A search over the biaxial strain in the (10-10) plane for the maximum zone-centre phonon frequency without LO shift of SnPb (R-3m)

At which biaxial strain in the (10-10) plane does the maximum zone-centre phonon frequency without LO shift of SnPb (R-3m) come to 65 cm⁻¹, within 1 cm⁻¹? This is determined here with MACE-MPA-0 calculations carried out in MACE 0.3.16. It should be kept in mind that the runs are restricted to the settings -3, -1.5, 0, +1.5 and +3 %.

As a starting point, a run at 0 % yields 77 cm⁻¹. Because the result is too high and a single run cannot reveal the direction to take, a further calculation follows at +3 %. It gives 65 cm⁻¹. This result lies close enough to the target, so no further runs are needed.